## How the strain along [100] under uniaxial stress sets the transverse strain of BaTiO3 (P4mm)

Calculations with r2SCAN, run in VASP, are used to find the strain along [100] under uniaxial stress that brings the transverse strain of BaTiO3 (P4mm) to -0.162 %, allowing 0.040 % either way. The calculations can only be run at a fixed set of settings, however: -1, -0.5, +0.5 and +1 %.

Starting at +1 %, we obtain -0.363 %.

At this point the value is too low. It is well established that a crystal that is stretched in one direction usually shrinks across it, so +0.5 % is the sensible next step. It gives -0.185 %. That is within the tolerance, so the search stops here.